## Target band gap in crystals that contain aluminium: candidate search

The question is which of 8 crystals that contain aluminium reaches a band gap of 1.596 eV within 0.060 eV. Calculations with PBEsol in VASP 6.6.1 address one candidate at a time. Formation energy from earlier calculations, by candidate:

```
candidate            formation energy (eV/atom)
Al2CuPt (P-3m1)                          -0.460
Hf3TiAl2C2 (P-6m2)                       -0.733
NaAlCd2Te4 (I-42m)                       -0.482
Al3Ga3Sb2As4 (P3m1)                      -0.251
AlIn2As3 (C222_1)                        -0.271
Al4GaBN6 (P3m1)                          -1.163
AlPd3 (I4/mcm)                           -0.653
MgZnAl4Se8 (F-43m)                       -0.879
```

For crystals that contain aluminium, earlier results indicate that band gaps mostly fall as formation energies rise. Candidates are chosen accordingly.

First candidate: Al2CuPt. Its band gap is 0.000 eV. The value is too low. MgZnAl4Se8, with a lower formation energy of -0.879 eV/atom, comes next and gives 1.595 eV. This is the crystal that was sought. The search ends.